At what shear strain between [110] and [001] does the band gap of Sc8AlInN10 (P4/m) come to 0.472 eV, within 0.008 eV? To find out, we ran PBE calculations in CP2K 2026.2 at several settings. The crystal structures used here had been relaxed beforehand with PBEsol. The calculations can only be carried out at 0, +1.5, +3 and +4.5 %, so the answer has to come from among these settings.

The first run, at 0 %, gives 0.627 eV. Since the extreme setting we began with gave a value that was too high, the search could only proceed in one direction. Running +3 % next gave 0.534 eV.

A linear estimate based on the last two runs suggests about +5.0 %, so the next run is at +4.5 %, which comes out at 0.476 eV. That is close enough to the target of 0.472 eV, and no further runs are needed.